# Finding the strain along [001] under uniaxial stress that gives BaF2 (fluorite) a chosen c-axis lattice thermal conductivity at 300 K

In this part I wanted to find out at which strain along [001] under uniaxial stress the c-axis lattice thermal conductivity at 300 K of BaF2 (fluorite) reaches 7.65 W/(m K), within 0.08 W/(m K). To answer this I ran calculations with PET-OMat-S+D3(BJ) in UPET 0.3.1. My calculations are limited to the settings -2.4, -1.2, +1.2 and +2.4 %.

The first calculation was at +1.2 %, and the result was 6.54 W/(m K).
With the value too low and only one point so far, I needed a second run to see the trend. At +2.4 % I got 6.06 W/(m K).
Using the last two runs for a linear estimate, I expected the target at roughly -1.6 %. At -1.2 %, the closest setting I had, the result was 7.36 W/(m K).
From a linear estimate based on the last two runs, the target should be at about -2.0 %. I ran the closest available setting, -2.4 %, and got 7.64 W/(m K).
The result is within the tolerance, which ended the search after four runs.